Tuning the maximum atomic spin moment of NbFeSe4 (P2/m) by pressure

We searched for the pressure that brought the maximum atomic spin moment of NbFeSe4 (P2/m) to 0.75 μB, to within 0.01 μB, using rev-vdW-DF2 calculations in VASP. Only a fixed set of settings was available for the simulations: 0, 1, 2 and 3 GPa.

The first run, at 3 GPa, gave 0.70 μB. An extreme setting opened the search and produced a value below the target. The next step therefore went the only way left, to 1 GPa, where the result was 0.80 μB.

Drawing a straight line through the two latest results suggested about 2.0 GPa. The nearest setting, 2 GPa, gave 0.75 μB. With that, the target of 0.75 μB was met, and the search stopped.